Candidates from a set of 11 films that contain nickel are calculated one at a time with r2SCAN in the unnamed plane-wave code, until one shows a density of states near the Fermi level of 0.262 states/eV per atom within 0.020 states/eV per atom.

We collect the mean nearest-neighbour distance of the candidates, taken from earlier calculations, in the following table.

```
candidate            crystal structure                     film  mean nearest-neighbour distance (Å)
Y4AlNi3(001)                         –  11 Å, Al at the surface                               2.6346
NiSbS(001)                       P2_13                    8.8 Å                               2.3620
Ni3Ag2Sn2(010)                      Cm                    4.0 Å                               2.4509
NiSi2(110)                    fluorite                   13.5 Å                               2.2938
Ni3Sn2(001)                       Pnma                   16.4 Å                               2.5119
Ni3Se4(001)                       C2/m                    5.3 Å                               2.2245
Al2Ni3Si(110)                        –  12 Å, Si at the surface                               2.4326
Ba3Ni3Br4F14(11-20)                  –  11 Å, Br at the surface                               2.0112
Al3NiPt2(311)                        –   7 Å, Ni at the surface                               2.4621
NbAl5Ni2(100)                   I4/mmm                    3.9 Å                               2.4264
NiPdSiGe(010)                   Pmn2_1                    5.7 Å                               2.3506
```

In earlier results for films that contain nickel, the density of states near the Fermi level is mostly higher where the mean nearest-neighbour distance is larger. This guides which candidate we examine next.

1. We start with Al3NiPt2(311), whose density of states near the Fermi level comes out at 0.411 states/eV per atom.
2. Since the result is too high, the next candidate has a smaller mean nearest-neighbour distance. For NiPdSiGe(010) (2.3506 Å), we obtain 0.487 states/eV per atom.
3. Contrary to the rule of thumb, NiPdSiGe(010) lands further from the target, which shows that mean nearest-neighbour distance is not all that counts. The search goes on. Being above the target, this points to a crystal with a smaller mean nearest-neighbour distance, and NiSi2(110), at 2.2938 Å, yields 0.264 states/eV per atom.

With this result, the search finds the crystal that matches the target of 0.262 states/eV per atom.